## Screening crystals that contain tantalum for a prescribed Young's modulus

We search 11 crystals that contain tantalum for a Young's modulus of 171.56 GPa within 10.00 GPa. The Young's modulus of each candidate is calculated separately with PET-OMAD-S in UPET 0.3.1.

The formation energy of each candidate is known from earlier calculations. The values are listed below.

| candidate | structure | formation energy (eV/atom) |
|---|---|---|
| TaNb2Ru3 | P4/mmm | −0.2237 |
| TaNbP2 | P4/mmm | −0.5888 |
| TaNbC2 | C2 | −0.6633 |
| HfTaWC3 | P3m1 | −0.5606 |
| Ta3VC4 | Pmmm | −0.6200 |
| TaSi5Ge6 | Pmm2 | 0.2482 |
| TaNbC2 | P4/mmm | −0.6614 |
| HfTaNb2C4 | I-4m2 | −0.7637 |
| HfTa3B8 | P6/mmm | −0.8136 |
| TaAs2 | I4/mmm | −0.2993 |
| TaVSi2As2 | P4mm | −0.5516 |

Earlier results are available for crystals that contain tantalum. They show that the Young's modulus mostly falls as the formation energy rises, so a higher formation energy points to a lower Young's modulus. This guides the selection. The first candidate is TaNbC2 (C2), with a Young's modulus of 370.32 GPa. Since the value is too high, TaAs2 is taken next for its higher formation energy of −0.2993 eV/atom. The result is 211.32 GPa. From a straight line through the last two results, the target lies at a formation energy of about −0.2083 eV/atom. The next candidate is TaNb2Ru3, with −0.2237 eV/atom. Its result is 168.01 GPa. This crystal meets the target within the tolerance. The search is complete.